The question is which of 12 films that contain tungsten has a surface energy of 2.769 J/m², within 0.090 J/m². We calculate the surface energy one candidate at a time, with LDA in GPAW. For each candidate the mean nearest-neighbour distance is known from earlier calculations, and the values are as follows.

```
candidate,crystal structure,film,mean nearest-neighbour distance (Å)
WMo2(010),Cmmm,19.8 Å,2.663
Nb2W3Mo2(100),C2/m,9.9 Å,2.654
TiWSi4(110),F222,6.0 Å,2.431
CuW(110),Cmme,10.2 Å,2.469
TaNbW2O8(010),Cmmm,7.0 Å,1.929
WMoSi4(110),P4/mmm,9.0 Å,2.513
WMo(100),Cmmm,10.9 Å,2.640
Nb2W2Mo(100),C2/m,6.5 Å,2.588
TaNbWC3(110),I4mm,8.8 Å,2.098
WN(11-20),WC type,5.7 Å,2.070
W3Si4Ge2(010),C2/m,6.8 Å,2.522
WMoC2S2(010),Cm,5.6 Å,1.891
```

We are guided by earlier results for films that contain tungsten, in which those with a larger mean nearest-neighbour distance mostly show a higher surface energy.

The first candidate is WMo(100), and its surface energy comes out as 4.095 J/m².

Since the value is too high, we pick a candidate with a smaller mean nearest-neighbour distance. That is TiWSi4(110), at 2.431 Å, which yields 2.761 J/m².

So this is the crystal in question, and no further candidates need to be checked.